**Share of Al replaced by Ga and the density of Al2O3 (R-3c)**

Sought here is the share of Al replaced by Ga at which Al2O3 (R-3c) attains a density of 3.914 g/cm³, within 0.100 g/cm³, as calculated with SevenNet-l3i5 in SevenNet 0.13.0. At present, runs can be set up at 0, 25, 50, 75 and 100 % only.

With the first setting, 100 %, the value is 6.184 g/cm³.

A value that is too high, from a first run at an extreme setting, leaves settings on one side only. Next in line was 75 %, which gave 5.678 g/cm³.

At 25 %, beyond the last setting in the same direction, the result is 4.519 g/cm³.

The last step went the right way but not far enough, so the next run is at 0 %, further on. It gives 3.869 g/cm³.

Since the result falls within the tolerance of the target, the search ends.